Using VASP with PBEsol, we search for the thickness of a hydrogen-capped film with (311) faces that gives Ge (diamond) a minimum direct gap of 1.97 eV, accepting any result within 0.05 eV of this value. Within the present set of calculations, the setting can take only the values 3.5, 5.2, 7 and 8.7 Å, and values in between are not accessible.

The first run, at 3.5 Å, gives 2.42 eV.

With the first run placed at the outermost setting and its result above the target, every remaining candidate lies on one side. The next step is 5.2 Å, and it gives 1.96 eV. The target of 1.97 eV is thus met within the tolerance, which concludes the search.